This section shows how the uniaxial strain along x needed for a shortest interatomic distance of 3.132 Å in Hf (hcp) can be found by calculation. We accept a deviation of 0.004 Å and use PBE in the unnamed code. The calculations can be carried out only at the following settings: -2, 0, +1 and +1.5 %.

A first calculation is made at 0 %. The result is 3.139 Å. The current value is too high. From physics we expect the following: stretching a crystal usually moves its atoms apart. Following this, we continue with -2 % and obtain 3.121 Å. No available setting gives a result within the tolerance. The neighbouring settings -2 % and 0 % give results on either side of the target of 3.132 Å, yet both miss it. Of these, 0 % comes closest, with 3.139 Å. Interpolating linearly between them, we would expect the target at about -0.78 %.